In this example we ask at which biaxial strain in the (001) plane the density of ZnCdTeSe (Pmm2) reaches 5.698 g/cm³, within 0.010 g/cm³. We answer the question with calculations using Stillinger-Weber in LAMMPS. It should be kept in mind that runs are possible at -2, -1, 0, +1 and +2 % and at no other settings.

At -2 %, the calculated value is 5.810 g/cm³.

The value so far is too high. We know that stretching a crystal usually lowers its density, so the next setting to try is -1 %. It gives 5.753 g/cm³.

Assuming a straight line through the two most recent points, we expect the target at about 0.0 %. The run at 0 %, the nearest available setting, gives 5.697 g/cm³.

This lies within the tolerance, and we stop the search at this point.